Finding the thickness of a film with (001) faces at which Li2O (Pnma) reaches a given mean nearest-neighbour distance

The task is to determine at which thickness of a film with (001) faces the mean nearest-neighbour distance of Li2O (Pnma) comes to 1.8841 Å within 0.0030 Å. Each run is a PBEsol calculation in the unnamed code. Only the settings 5.8, 8.7, 11.7 and 14.6 Å are open to calculation, so the search proceeds over this list alone.

Our first run is made at 11.7 Å, and it gives 1.9007 Å. Because the value is too high and one point fixes no direction, we take a second point at 8.7 Å, where we find 1.8858 Å. This falls within the tolerance, and with it the search ends after two runs in all.